## Solution: choosing the thickness of a film with (11-20) faces that gives TaN (WC type) its wanted density of states near the Fermi level

For TaN (WC type), find the thickness of a film with (11-20) faces at which the density of states near the Fermi level comes to 0.53 states/eV per atom within 0.01 states/eV per atom. Each run is a calculation with PBEsol in Quantum ESPRESSO 7.5. The setting must be one of 4.4, 5.9, 7.3 and 8.8 Å, as no other runs are possible.

A first calculation at 5.9 Å yields 0.56 states/eV per atom. Since the value is too high and a single run gives no direction, a second run follows at 7.3 Å, with 0.53 states/eV per atom. This is within the tolerance, so the search ends here.